# A survey of crystals of three elements for a chosen band gap

The question here is which of 12 crystals of three elements has a band gap of 2.005 eV, within 0.100 eV, with the band gap calculated for one candidate at a time at the PW91 level in GPAW 26.7.0. Structural relaxation preceded the calculations and was performed with PBE.

Listed below is the known mean atomic mass of each candidate crystal.

```
candidate,mean atomic mass (u)
TiAlRu2 (P4/mmm),69.2
ZrSi2O6 (C222),27.0
WSiGe (I4mm),94.9
ZrHf5N6 (P-6m2),89.0
AlWN2 (P3m1),59.7
YPt2Si2 (I4/mmm),107.0
ZnCd3Te4 (Cm),114.1
Al4BiSb3 (P-4m2),85.3
ZrTiO4 (I4_1/amd),33.8
BaTiO3 (R3m),46.6
ZrTiO4 (P2_1/m),33.8
Ta2NbC3 (P-6),81.8
```

For crystals of three elements, earlier results show that the mean atomic mass and the band gap mostly move in opposite directions, with a higher mean atomic mass usually coinciding with a smaller band gap, and the search made use of this.

1. ZrHf5N6 is taken as the first candidate and yields 0.000 eV.
2. As the result falls short of the target, the search turns to a crystal with a lower mean atomic mass, namely BaTiO3 (46.6 u), and obtains 2.503 eV.
3. The linear estimate points to a mean atomic mass of about 55.0 u, and among the crystals still available AlWN2, at 59.7 u, lies closest. It gives 0.000 eV.

In this case the search was unsuccessful. Its guiding rule and the data gathered indicate that the wanted crystal would have a mean atomic mass between 46.6 u and 59.7 u. Because no untested candidate lies within that interval, the search stopped at this point, with BaTiO3's value of 2.503 eV as the nearest result.